We screened 13 sheets that contain bromine for a band gap of 1.9 eV, within 0.1 eV, by calculating one candidate at a time with r2SCAN+rVV10 in the unnamed plane-wave code. Prior calculations supplied the mean nearest-neighbour distance for the candidates, which is tabulated as follows.

```
candidate	form	mean nearest-neighbour distance (Å)
NaLiNb2Br12	single layer	2.5454
NiBr2	3 layers	2.5365
FeBr2	4 layers	2.6045
CrBr2	4 layers	2.5375
LiBiBr2Cl2	single layer	2.6696
V2Br3F3	single layer	2.1849
GeSnI2Br2	single layer	2.9273
Ti2BrN2Cl	2 layers	2.1718
V2Br3Cl3	single layer	2.4301
CrCuBr4	single layer	2.5357
PbBr2	4 layers	3.0413
CrSBr	single layer	2.4273
V2Br3ClF2	single layer	2.2248
```

Candidates were chosen according to earlier findings for sheets that contain bromine, in which a larger mean nearest-neighbour distance mostly accompanied a larger band gap. The calculation for V2Br3F3, the first candidate, yielded 0.0 eV. The value lay below the target, and the search moved to a larger mean nearest-neighbour distance. The candidate FeBr2, with a mean nearest-neighbour distance of 2.6045 Å, gave 0.0 eV. To raise the result, we selected PbBr2, whose mean nearest-neighbour distance of 3.0413 Å was larger, and obtained 2.9 eV. The last two results, joined by a straight line, pointed to a mean nearest-neighbour distance of about 2.8907 Å. Among those left, GeSnI2Br2 was closest at 2.9273 Å, and it gave 1.9 eV. The target was met by GeSnI2Br2, at 1.9 eV, after four runs.